I want the biaxial strain in the (0001) plane at which the volume per atom of Hf3Al4C6 (R-3m) reaches 11.386 Å³, within 0.020 Å³. I calculate it with PET-OMAD-S in UPET 0.3.1. Runs are possible at -2.25, -1.5, -0.75 and 0 % only.

The first run, at -1.5 %, gives 11.528 Å³. Current result: too high. Because stretching a crystal usually gives it more volume, the next setting is -2.25 %. It gives 11.396 Å³. This is close enough to 11.386 Å³. The search ends after two runs.